# Finding a crystal with a target refractive index among crystals of space group Immm

Candidate by candidate, r2SCAN calculations in the unnamed code test 12 crystals of space group Immm for a refractive index within 0.030 of 1.498. Earlier work has calculated the band gap for all candidates. The table lists them.

| candidate | band gap (eV) |
|---|---|
| HfTiGe2O8 | 2.02 |
| Sc2InN3 | 1.55 |
| Ge3SnO8 | 2.10 |
| Mg3ZnF8 | 6.40 |
| Na2PtO2 | 1.98 |
| MgZn3F8 | 4.90 |
| Ba3SrO8 | 2.88 |
| Hf3GeO8 | 2.94 |
| Ba2SrCaO8 | 3.15 |
| Ca3MgC8 | 2.23 |
| CaMg3C8 | 2.39 |
| HfSi3O8 | 4.29 |

Earlier results for crystals of space group Immm show that those with a larger band gap mostly have a lower refractive index. This trend guides the choice of candidates. The search starts with HfSi3O8. Its refractive index is 1.922. Too high. We turn to Mg3ZnF8, whose band gap is larger at 6.40 eV, and obtain 1.434. To raise the value, we try MgZn3F8, with a band gap of 4.90 eV, which is smaller. It returns 1.513. The result meets the target of 1.498, so this crystal is the answer.